## The share of Zr replaced by Sc needed for a target density of states near the Fermi level in ZrHfSiGe (Pmn2_1)

The question for this entry: at which share of Zr replaced by Sc does the density of states near the Fermi level of ZrHfSiGe (Pmn2_1) reach 0.47 states/eV per atom, within 0.01 states/eV per atom? We answer it with PBEsol calculations in GPAW. Runs are possible only at 0, 25, 50, 75 and 100 %.

Our first setting is 25 %. It gives 0.33 states/eV per atom.

We are below the target and do not yet know which way to move. So the next run is at 75 %, which gives 0.43 states/eV per atom.

Drawing a straight line through the last two points puts the target near 95 %. So we go to 100 %, which gives 0.47 states/eV per atom.

This is close enough to the target of 0.47 states/eV per atom, and the search stops after three runs.